**Candidates among crystals of the Cu3Au type for a required minimum optical phonon frequency**

For 9 crystals of the Cu3Au type, the minimum optical phonon frequency is computed one by one with SevenNet-0 using SevenNet, until a value of 99.6 cm⁻¹ within 2.0 cm⁻¹ is found.

Values of the mean nearest-neighbour distance are available for all candidates from earlier calculations. They are set out in the following table.

```
candidate	mean nearest-neighbour distance (Å)
TaCo3	2.57
CrRh3	2.69
Ni3Sb	2.63
ZrZn3	2.88
TaIr3	2.78
Co3W	2.55
TiAg3	2.92
TaCd3	3.05
TaRh3	2.76
```

Among crystals of the Cu3Au type, those with a larger mean nearest-neighbour distance have mostly been found to have a lower minimum optical phonon frequency. The choice is guided accordingly. The first crystal calculated is TaCd3, with a minimum optical phonon frequency of 90.9 cm⁻¹. Too low a value calls for a smaller mean nearest-neighbour distance, and TiAg3, with 2.92 Å, is calculated next, yielding 101.0 cm⁻¹. This crystal is accordingly taken as the one that was looked for, and no further crystals are examined.